# Screening crystals that contain lithium for a desired minimum direct gap

The question considered here is which of 14 crystals that contain lithium reaches a minimum direct gap of 3.82 eV to within 0.30 eV. Calculations in GPAW with r2SCAN+D3(BJ) address it, candidate by candidate. The crystal structures used in these calculations had previously been relaxed with PBEsol.

The mean atomic mass of each candidate is already known and is listed in the following table.

| candidate | structure | mean atomic mass (u) |
|---|---|---|
| LiCu3O2 | R-3m | 38.26 |
| Li2CuBr3 | P-3m1 | 52.86 |
| SrLiAlF6 | P312 | 26.17 |
| LiMgAlF6 | P312 | 19.14 |
| Li5Br4F | I4/mmm | 37.33 |
| Li2TeO4 | Cmcm | 29.35 |
| LiZnN | half-Heusler | 28.78 |
| Li2GeO3 | Cmc2_1 | 22.42 |
| Ba2LiBrO6 | Fm-3m | 45.75 |
| Li2PbO3 | Cmc2_1 | 44.85 |
| Li3N | P6/mmm | 8.71 |
| LiIO3 | P6_3 | 36.37 |
| Li2ZnSnS4 | I-42m | 40.78 |
| CaLiF3 | cubic perovskite | 20.80 |

Earlier results for crystals that contain lithium show that those with a higher mean atomic mass mostly have a smaller minimum direct gap. This tendency guides the choice of candidates here.

Starting with LiMgAlF6, the calculated minimum direct gap is 8.83 eV.

This value is too high, so a crystal with a higher mean atomic mass is considered next: Li2PbO3, whose mean atomic mass is 44.85 u. It gives 1.55 eV.

Drawing a straight line through the two most recent results, the target corresponds to a mean atomic mass of roughly 36.83 u. Among the candidates left, LiIO3, with 36.37 u, lies closest, and its calculation gives 3.90 eV.

The result matches the target of 3.82 eV within the tolerance, so this crystal is identified as the one sought.